**On the pressure required for a given volume per atom of ZrHfN2 (P3m1)**

The question considered here is which pressure gives ZrHfN2 (P3m1) a volume per atom of 11.1 Å³, to within 0.1 Å³. It is answered with PBEsol calculations carried out in VASP 6.6.1. The set of settings at which calculations were possible is limited to 0, 3, 6 and 12 GPa.

The starting point is 0 GPa, for which the calculation returns 11.6 Å³.

Given that the present result is too high, and given that pressure lowers the volume per atom, the appropriate next setting is 6 GPa. It gives 11.3 Å³.

A straight line through the preceding two runs meets the target at approximately 10.0 GPa. Since 12 GPa is the nearest setting available, the calculation is made there, giving 11.1 Å³.

This value meets the target of 11.1 Å³ within the tolerance, so no further runs are required.